We search 12 crystals of space group C2 for a minimum direct gap of 2.2 eV within 0.1 eV, running PBEsol in CP2K for one candidate after another. The candidates and their known mean atomic masses are listed here.

| candidate | mean atomic mass (u) |
|---|---|
| TiSiO4 | 23.32 |
| TiSi2O6 | 22.23 |
| Si2GeO6 | 24.98 |
| ZrSi3O8 | 25.29 |
| TiGe2O6 | 32.12 |
| Au4N3Cl3 | 93.63 |
| TiSn2O6 | 42.36 |
| GaAlN2 | 31.18 |
| InAlN2 | 42.45 |
| Li2ZnSiSe2S2 | 41.18 |
| GeC3O8 | 19.72 |
| Si3SnO8 | 27.58 |

The choice of candidate follows a trend seen in earlier results for crystals of space group C2: a higher mean atomic mass mostly comes with a smaller minimum direct gap.

1. First, TiGe2O6 is calculated, giving a minimum direct gap of 4.0 eV.
2. Since the value is too high, we choose InAlN2, whose mean atomic mass is higher at 42.45 u. The result is 1.0 eV.
3. Joining the last two results by a straight line gives a mean atomic mass of about 38.32 u. Li2ZnSiSe2S2, with 41.18 u, is nearest among those left and yields 2.2 eV.

This is within tolerance: Li2ZnSiSe2S2 gives 2.2 eV for a target of 2.2 eV, after three runs.